The aim is to find which of 11 crystals of space group P3m1 that contain nitrogen has a shear modulus of 63.47 GPa, to within 6.00 GPa. The shear modulus is calculated with PBEsol in VASP, one candidate at a time. Previous calculations give the formation energy for each of the candidates. These values are set out in the table that follows.

```
candidate  formation energy (eV/atom)
Al3AsN2                       -0.7839
Al4PN3                        -1.0446
HfCdN2                        -0.9129
Hf2TaC2N                      -1.1917
Al3AsPN                       -0.4967
AlWN2                         -0.7307
HfTi2CN2                      -1.6159
TaNbN                         -0.9718
ScAlIn2N4                     -0.7469
Al2GaAsN2                     -0.6689
Ta3VN2                        -0.9546
```

The choice is guided by earlier results for crystals of space group P3m1 that contain nitrogen: within that group, those with a higher formation energy mostly show a lower shear modulus.

The search starts with Al3AsPN, which gives 37.71 GPa. The result is below the target, which points to a crystal with a lower formation energy. Al2GaAsN2, whose formation energy is -0.6689 eV/atom, gives 45.43 GPa. A linear estimate from the last two results places the target at a formation energy of about -1.0713 eV/atom. The nearest remaining candidate is Al4PN3, at -1.0446 eV/atom, which yields 71.83 GPa. The last two results, taken on a straight line, point to a formation energy of about -0.9256 eV/atom. Of those still untried, HfCdN2 (-0.9129 eV/atom) lies closest, and it gives 63.11 GPa. Being within the tolerance, this crystal satisfies the search, and no further candidates are examined.